### Searching crystals that contain tin for a given minimum direct gap

Among 10 crystals that contain tin, I looked for one with a minimum direct gap of 1.4 eV, give or take 0.1 eV. Each candidate was calculated separately with HSE06@PBE in GPAW. The atomic positions and cells were relaxed with r2SCAN first, and the calculations here were run on those structures. For each candidate, the mean atomic mass is already available:

```
candidate               mean atomic mass (u)
HfSn5N8 (I-4)                          63.15
BaSnB2O6 (R-3)                         37.37
Cs2CdSnBr2Cl4 (I4/mmm)                 79.85
BaSr2Sn3O9 (P4/mmm)                    54.18
Mg2SnO4 (Imma)                         33.05
CdGe2SnO7 (C2)                         44.40
ZnSnN2 (Pna2_1)                        53.03
Si7SnC8 (P3m1)                         25.71
SnSiO4 (Fmmm)                          35.13
Na2SnCl6 (Fm-3m)                       41.93
```

What helps here is that, in earlier results for crystals that contain tin, a higher mean atomic mass has mostly come with a smaller minimum direct gap. So the mean atomic mass can guide which one to check.

Na2SnCl6 comes first, at 3.7 eV.

That's above the target. Next is HfSn5N8, whose mean atomic mass is higher at 63.15 u, and it gives 1.4 eV.

This one meets the target of 1.4 eV, so the search ends here after two runs.